Among 10 crystals of four elements, the target is a density of 3.7 g/cm³ to within 0.2 g/cm³. Calculations use PBE in SIESTA 5.4.2 and treat one candidate at a time. Already available is the mean atomic mass of every candidate, as shown below.

```
candidate     structure  mean atomic mass (u)
Sc2AlInN4          Imma                  36.0
BaCaFeH6          F-43m                  26.6
NiIrSiGe           P4mm                  87.9
AlGa2In3N6           Cm                  49.6
Co2Ni2RuSi10       Imm2                  41.1
Zr2Nb3CN4          Immm                  52.9
Y2Zn4CoPb4         Pmm2                 120.6
Li4Ag2BiSb        P-4m2                  71.8
GaCd4AgO6          P2/m                  60.3
AlGa4As4P           R3m                  63.7
```

Earlier results show a trend for crystals of four elements. Those whose mean atomic mass is higher mostly have a higher density, and this guides the selection.

For Li4Ag2BiSb, the first candidate, the density comes out at 6.2 g/cm³. Since the value is above the target, the next candidate has a lower mean atomic mass: Co2Ni2RuSi10 at 41.1 u, giving 5.0 g/cm³. To bring the value down, BaCaFeH6 is chosen for its lower mean atomic mass of 26.6 u. It yields 3.7 g/cm³. This is the crystal the search was looking for.